# A wanted density for Na6WSiO8 (P2) by adjusting the biaxial strain in the (100) plane

Sought: the biaxial strain in the (100) plane that brings the density of Na6WSiO8 (P2) to 4.23 g/cm³, within 0.01 g/cm³. Each run uses PET-OMAD-S in UPET 0.3.1. The available settings are -1, -0.5, 0, +0.5 and +1 %. No other setting can be run.

Starting at 0 %, the result is 4.20 g/cm³.

It is known that stretching a crystal usually lowers its density. Because the current value is too low, the next run used -0.5 % and obtained 4.23 g/cm³. This is within the tolerance. The search is complete after two runs.